**A survey of crystals of space group Pmm2 in pursuit of a target longitudinal speed of sound**

Which of 12 crystals of space group Pmm2 has a longitudinal speed of sound of 6.9 km/s, within 0.1 km/s? The longitudinal speed of sound is calculated with MACE-MPA-0 in MACE, one candidate at a time. For each candidate, the mean nearest-neighbour distance is already known from previous calculations:

| candidate | mean nearest-neighbour distance (Å) |
|---|---|
| Ti7CoCu8 | 2.55 |
| ZrHf2NbN4 | 2.23 |
| MnCo7 | 2.47 |
| Co3Cu3Sn2 | 2.59 |
| Al4Ni2CuIr | 2.50 |
| Pt2WMo | 2.73 |
| Al8Co3NiCu3Pt | 2.50 |
| BaCaZr2O6 | 2.19 |
| NbCrW2C4 | 2.16 |
| VMoN2 | 2.12 |
| CoNiPd2 | 2.56 |
| Ni2AgAu | 2.72 |

Previous results for crystals of space group Pmm2 reveal that the mean nearest-neighbour distance and the longitudinal speed of sound tend to move in opposite directions, those with a larger mean nearest-neighbour distance mostly having a lower longitudinal speed of sound. This helps to narrow the search. Beginning with VMoN2, the longitudinal speed of sound is found to be 8.3 km/s. The last result lies above the target, which points to a crystal with a larger mean nearest-neighbour distance. Al4Ni2CuIr, at 2.50 Å, produces 5.8 km/s. The last result lies below the target, which points to a crystal with a smaller mean nearest-neighbour distance. ZrHf2NbN4, at 2.23 Å, produces 6.3 km/s. Since the value is too low, the next candidate should have a smaller mean nearest-neighbour distance. NbCrW2C4, with 2.16 Å, gives 6.9 km/s. That matches the target of 6.9 km/s, so this crystal is the one being looked for.